**Screening arsenic-doped crystals for a chosen maximum gap near the Fermi level**

Which of 12 arsenic-doped crystals has a maximum gap near the Fermi level of 1.80 eV, within 0.10 eV? To answer this, the maximum gap near the Fermi level was calculated one candidate at a time using HSE06 in the unnamed code.

The following table summarises the change in volume per atom of each candidate as known from earlier calculations.

| candidate | crystal structure | defect | change in volume (%) |
|---|---|---|---|
| Y2O3 | Ia-3 | As-doped, cell of 40 atoms | 2.66 |
| MgCd5S6 | P3m1 | As-doped, cell of 36 atoms | 0.67 |
| BeSiN2 | Pna2_1 | As-doped, cell of 64 atoms | 3.17 |
| Si6Ge3Sn | Imm2 | As-doped, cell of 30 atoms | 0.18 |
| HfO2 | P2_1/c | As-doped, cell of 24 atoms | 3.24 |
| Ca2NiN2 | I4/mmm | As-doped, cell of 30 atoms | 5.61 |
| MgBi2O6 | P4_2/mnm | As-doped, cell of 36 atoms | -3.24 |
| PbTiO3 | P4mm | As-doped, cell of 30 atoms | 7.24 |
| ZnAg2GeSe4 | I-4 | As-doped, cell of 32 atoms | -0.16 |
| ZnCN2 | I-42d | As-doped, cell of 32 atoms | 5.13 |
| CaP | P-62m | As-doped, cell of 72 atoms | 0.25 |
| In2GeTe | I-42d | As-doped, cell of 32 atoms | 0.90 |

Since earlier results for arsenic-doped crystals show that a larger change in volume per atom generally comes with a larger maximum gap near the Fermi level, this was used as a guide in the search.

1. I started with As-doped In2GeTe, and its maximum gap near the Fermi level comes out as 0.23 eV.
2. Because the last result is too low, As-doped ZnCN2 was taken next, as its change in volume per atom of 5.13 % is larger, and the calculation gives 3.82 eV.
3. According to a straight line through the last two results, a change in volume per atom of about 2.75 % should meet the target. The closest of the remaining crystals is As-doped Y2O3, with 2.66 %, which gives 1.74 eV.

As this falls within the allowed deviation from 1.80 eV, this crystal is the one that was sought, and the search stopped here.